Here we search among 8 crystals that contain tin for one with a band gap of 3.3 eV, within 0.1 eV. Each candidate is calculated in turn with rSCAN in VASP. The geometries were not relaxed in this step, but earlier with PBEsol.

Each candidate comes with a known mean atomic mass, as listed below.

<table>
<tr><th>candidate</th><th>mean atomic mass (u)</th></tr>
<tr><td>Ge7Sn (Cm)</td><td>78.4</td></tr>
<tr><td>SrCaTiSnO6 (Pmmm)</td><td>39.0</td></tr>
<tr><td>SnPbTeSe (Cm)</td><td>133.1</td></tr>
<tr><td>ZrHfSnPb3O9 (Pm)</td><td>76.9</td></tr>
<tr><td>TaSnS2 (P6_3/mmc)</td><td>90.9</td></tr>
<tr><td>NiAg2Sn (F-43m)</td><td>98.3</td></tr>
<tr><td>Li2WSnSe6 (R3)</td><td>79.0</td></tr>
<tr><td>SnPb (CsCl type)</td><td>163.0</td></tr>
</table>

To choose the next candidate, we rely on a trend seen in earlier results for crystals that contain tin: a higher mean atomic mass mostly comes with a smaller band gap.

The first candidate is TaSnS2, and its band gap comes out as 0.0 eV. That is too low, so next comes a crystal with a lower mean atomic mass: SrCaTiSnO6, whose mean atomic mass is 39.0 u. It gives 3.3 eV. The value agrees with the target within the tolerance, and the search is complete after two runs.